## Which of the crystals of four elements has the wanted elastic constant C33

Which of 11 crystals of four elements has an elastic constant C33 of 74 GPa, within 10 GPa? The elastic constant C33 is calculated for one candidate at a time with MACE-MPA-0+D3(BJ) in MACE. The formation energy of each candidate has been calculated before. The table that follows reports these results.

| candidate | formation energy (eV/atom) |
|---|---|
| ScAgPt3O8 (R3m) | −1.12 |
| AlGaIn2S6 (P-6m2) | −0.76 |
| AlGaIn3N5 (R3m) | −0.36 |
| Ga2InCuO4 (P-6m2) | −1.55 |
| Be3Cd3Se5S (P3m1) | −0.60 |
| ZrHfGe2O8 (I-4m2) | −2.78 |
| SbAsI3Cl3 (P3) | −0.78 |
| Zn3Cd2HgTe6 (P3m1) | −0.31 |
| Ca3Ag3As2P (P-62m) | −0.81 |
| CuSiPS (R3m) | −0.38 |
| Al2GaInSb4 (P-42m) | −0.08 |

Among crystals of four elements, a higher formation energy has in earlier results mostly gone together with a lower elastic constant C33. The search draws on this tendency.

The first candidate is Zn3Cd2HgTe6. Its elastic constant C33 comes out as 86 GPa. Since the value is too high, the next candidate should have a higher formation energy. For Al2GaInSb4 (−0.08 eV/atom), the result is 70 GPa. This value is close enough to the target of 74 GPa. The search among the crystals ends here.